The question addressed is which pressure gives KNaO (half-Heusler) a mean nearest-neighbour distance of 2.4511 Å to within 0.0100 Å. The answer comes from a series of PBEsol calculations in GPAW. The available settings are 0, 5, 10, 15 and 20 GPa, and runs at any other setting are not possible.

The search begins at 0 GPa, where the calculation gives 2.5977 Å.

The latest result is too high. The next setting is taken from the side indicated by the fact that pressure usually brings the atoms closer together, so the search proceeds to 10 GPa, where the value is 2.4468 Å.

The target is met at 10 GPa, with 2.4468 Å, and the workflow finishes after two runs.

An interpolation between the calculated points places the exact value of 2.4511 Å at about 9.72 GPa.